At which strain along [001] under uniaxial stress does NbSi2C3 (I-4m2) have a volume per atom of 11.622 Å³, within 0.005 Å³? This is determined with r2SCAN calculations in VASP. Runs are possible only at -3, -2, -1 and 0 %.

The search begins at 0 %, with a result of 11.663 Å³.

The value is too high. Since stretching a crystal usually gives it more volume, the next run uses -1 %, which gives 11.624 Å³.

The target is met within the tolerance, which ends the search.